## Searching among crystals that contain lead for a given maximum zone-centre phonon frequency without LO shift

Among 10 crystals that contain lead, which one has a maximum zone-centre phonon frequency without LO shift equal to 276 cm⁻¹, to within 20 cm⁻¹? We answer this by calculating the maximum zone-centre phonon frequency without LO shift of candidates in turn, using PET-OMat-S in UPET 0.3.1. The table lists the candidates together with their mean atomic masses, which are already known.

```
candidate  structure  mean atomic mass (u)
Al7Pb         P4/mmm                    50
AgAuPb6         R-3m                   194
Pb3SeS2       I4/mmm                   127
CdPbSe2       P6_3mc                   119
ZrGe5Pb4         I-4                   128
Cu2PbPN       P4/mmm                    76
MgPb2S3        P-3m1                    89
Pb6SeS5        P-3m1                   124
VGaPb2O6      P4/mmm                    63
Si5Pb3C4        P3m1                    68
```

For crystals that contain lead, earlier results indicate that the maximum zone-centre phonon frequency without LO shift is mostly lower where the mean atomic mass is higher. We let this steer the search. Starting with Pb6SeS5, the calculation gives 223 cm⁻¹. To bring the value up, we move to CdPbSe2, whose mean atomic mass of 119 u is lower. Its result is 202 cm⁻¹. The value for CdPbSe2 lies further from the target than before. The mean atomic mass is evidently not all that counts, and we proceed. Since the value is too low, we choose MgPb2S3, with a lower mean atomic mass of 89 u, and obtain 262 cm⁻¹. So this is the crystal we were seeking, and no further candidates need be examined.